We want the strain along [0001] under uniaxial stress at which Al2O3 (R-3c) has a volume per atom of 8.888 Å³, give or take 0.007 Å³. The runs below use PBE in VASP. The choice is limited to 0, +0.8, +1.6 and +2.4 %, so any answer has to be one of those.

At 0 % the result is 8.755 Å³. At this point the result is too low. The physics helps here: stretching a crystal usually gives it more volume. So +1.6 % is the sensible next step, and it returns 8.846 Å³. A linear estimate from the last two runs says about +2.34 %. So the next run is at +2.4 %, the nearest available, giving 8.893 Å³. The result is within the tolerance around the target, which ends the search after three runs.